There are 9 films with (100) faces that contain sulfur to choose from. We look for one with an ionisation energy of 5.52 eV, within 0.04 eV, calculating one candidate at a time with PBEsol in VASP.

Previous calculations supply the mean nearest-neighbour distance for all candidates. They are listed below.

| candidate | crystal structure | film | mean nearest-neighbour distance (Å) |
|---|---|---|---|
| Li2GePbS4(100) | I-42m | 13.0 Å | 2.365 |
| Rb3Tl2AuS3(100) | – | 10 Å, Tl at the surface | 2.834 |
| Te8S(100) | C2 | 7.4 Å | 2.703 |
| Ag2S(100) | Cmcm | 4.7 Å | 2.355 |
| Hg5TeSe2S2(100) | Imm2 | 6.5 Å | 2.580 |
| Mg5TeS4(100) | I-4m2 | 4.1 Å | 2.398 |
| GaCu2BS4(100) | I-4 | 10.2 Å | 2.023 |
| AgAuS(100) | Cmcm | 8.9 Å | 2.413 |
| Zn5TeS4(100) | I-4m2 | 3.9 Å | 2.267 |

Among films with (100) faces that contain sulfur, a larger mean nearest-neighbour distance has in earlier results mostly gone together with a lower ionisation energy. The search draws on this tendency.

We begin with Te8S(100), which gives 4.83 eV. Since the value is too low, the next candidate should have a smaller mean nearest-neighbour distance. For Mg5TeS4(100) (2.398 Å), the result is 4.48 eV. For Mg5TeS4(100), the value moved the wrong way. So the mean nearest-neighbour distance does not decide the matter alone. The search proceeds. The next candidate, GaCu2BS4(100), has a smaller mean nearest-neighbour distance of 2.023 Å, since the last result was too low. It gives 5.50 eV. With this result the target is met within the tolerance. This crystal is the answer, and the search took three runs.